**Which of the crystals of three elements reaches the wanted band gap**

This search goes through 8 crystals of three elements to find a band gap of 11.523 eV, within 0.200 eV. One candidate is calculated at a time, using Hartree-Fock in VASP. The structures were relaxed with a different method, r2SCAN, before these calculations.

The mean atomic mass of every candidate is known beforehand:

```
candidate          mean atomic mass (u)
Mn3WO6 (R-3)                         44
BaTiO3 (R3m)                         47
MgZn3O4 (R-3m)                       36
InCuTe2 (I-42d)                     108
In3AsP2 (I-4m2)                      80
Hf3SnS8 (P2)                         76
Al5AsP4 (Imm2)                       33
LiAlO2 (P4_12_12)                    16
```

The search relies on a trend seen in earlier results for crystals of three elements. Those with a higher mean atomic mass mostly have a smaller band gap.

InCuTe2 is calculated first. The result is 6.717 eV. Since the value is too low, Hf3SnS8 is chosen next for its lower mean atomic mass, 76 u. It gives 6.769 eV. The value lies below the target, so the next candidate needs a lower mean atomic mass. MgZn3O4, with 36 u, gives 12.666 eV. A linear estimate through the last two points gives a mean atomic mass of about 44 u. The nearest candidate still untried is Mn3WO6, at 44 u, and it gives 11.440 eV. That settles it: this is the crystal that was looked for.